One candidate at a time, the electron affinity of 8 films that contain oxygen is calculated with PBE0@PBE in GPAW until one comes to 3.382 eV within 0.200 eV. The geometries used were relaxed with PBE in advance.

Below is the band gap of each candidate, taken from earlier calculations.

<table>
<tr><th>candidate</th><th>crystal structure</th><th>film</th><th>band gap (eV)</th></tr>
<tr><td>GeSnO4(100)</td><td>P-42_1m</td><td>7.0 Å</td><td>3.91</td></tr>
<tr><td>LaNO4(110)</td><td>I4_1/amd</td><td>10.0 Å</td><td>6.06</td></tr>
<tr><td>LiTaO3(11-20)</td><td>R3c</td><td>10.4 Å</td><td>5.97</td></tr>
<tr><td>BeO(100)</td><td>P4_2/mnm</td><td>4.6 Å</td><td>7.68</td></tr>
<tr><td>Cs3Na6B3Se2O7(100)</td><td>–</td><td>9 Å, Se at the surface</td><td>3.44</td></tr>
<tr><td>Li2NbBiO6(11-20)</td><td>R-3</td><td>10.5 Å</td><td>2.84</td></tr>
<tr><td>SiGeO4(001)</td><td>P2_1</td><td>14.3 Å</td><td>5.27</td></tr>
<tr><td>KIO4(001)</td><td>I4_1/a</td><td>9.7 Å</td><td>5.38</td></tr>
</table>

Among films that contain oxygen, a larger band gap has mostly gone with a smaller electron affinity in earlier results. The choice follows this. The first candidate is BeO(100), with an electron affinity of 0.876 eV. The last result is too low, so a crystal with a smaller band gap comes next: KIO4(001), at 5.38 eV. It gives 4.167 eV. A linear estimate from the last two results places the target near a band gap of 5.93 eV. The closest remaining candidate is LiTaO3(11-20), at 5.97 eV, which gives 2.270 eV. Search closed without a match. On the results so far and the rule guiding the search, the wanted crystal should have a band gap between 5.38 eV and 5.97 eV, but none of the untried candidates falls within that range. The nearest result was that of KIO4(001), at 4.167 eV.